Adjusting isotropic strain to set the shortest interatomic distance of MoTe2 (P6_3/mmc)

This search determines the isotropic strain that brings the shortest interatomic distance of MoTe2 (P6_3/mmc) to 2.705 Å, within 0.001 Å. Calculations use PBE+D3(BJ) and are performed in the unnamed code. Runs are available only at the following settings: -3, -2.4, -1.8, -1.2, -0.6 and 0 %.

At 0 %, the calculated value is 2.716 Å. The current result is too high. It is known that stretching the lattice lengthens the bonds. Accordingly, -1.8 % is chosen next. Result: 2.700 Å. A straight line through the two most recent results crosses the target at approximately -1.24 %. Calculated at -1.2 %: 2.705 Å. The result agrees with the target of 2.705 Å within the tolerance. The search is complete after three runs.